At which biaxial strain in the (001) plane does the volume per atom of MnFeNi2 (Pmmm) reach 11.035 Å³, to within 0.020 Å³? We answer this with PBEsol calculations in VASP 6.6.1. We can run the calculations at 0, +0.8, +1.6 and +2.4 %, and at no other settings.

At 0 %, the first result is 10.623 Å³.
So far the result is too low, and stretching a crystal usually gives it more volume. That points to +1.6 % as the next setting. It gives 10.893 Å³.
From the last two runs, a linear estimate places the target at about +2.44 %. At +2.4 %, the nearest available setting, we obtain 11.038 Å³.
This meets the target of 11.035 Å³ within the tolerance, so no further runs are needed. In total the search took three runs.